Among 8 crystals that contain zirconium, one with a density of 7.26 g/cm³, within 0.10 g/cm³, is sought. Each candidate gets its own rev-vdW-DF2 calculation in VASP.

The table gives the mean atomic mass of each candidate, known in advance.

| candidate | mean atomic mass (u) |
|---|---|
| ZrHf2Te5S (Cm) | 124.25 |
| Zr2PtS6 (P-31m) | 63.32 |
| ZrMoTe4 (P2/m) | 116.26 |
| ZrMoS4 (P-6m2) | 52.57 |
| Zr2TiS6 (C2/m) | 46.96 |
| ZrHfCl6 (P-31m) | 60.30 |
| ZrTe2 (R-3m) | 115.47 |
| Zr4Se5S3 (P3m1) | 71.33 |

Guide for the choice: in earlier results for crystals that contain zirconium, mean atomic mass and density mostly rise together, a higher mean atomic mass with a higher density.

Zr2PtS6 is calculated first and gives 4.86 g/cm³.

That is below the target, so the next candidate should have a higher mean atomic mass: ZrMoTe4, whose mean atomic mass is 116.26 u. It gives 7.23 g/cm³.

That matches the target of 7.26 g/cm³ within the tolerance. Search done after two runs.